The question is simple: for which pressure does the density of SnPbTeSe (R3m) come to 7.59 g/cm³, within a margin of 0.02 g/cm³? Calculations with PBEsol in VASP supply the answer. Any answer has to come from a short list, since runs are available at 0, 1, 2 and 3 GPa and nowhere in between.

The first run, at 2 GPa, gives 7.73 g/cm³.

So far the value is too high. Since pressure raises the density, the next setting to try is 1 GPa, which gives 7.59 g/cm³.

That lies within the tolerance, and no further runs are needed.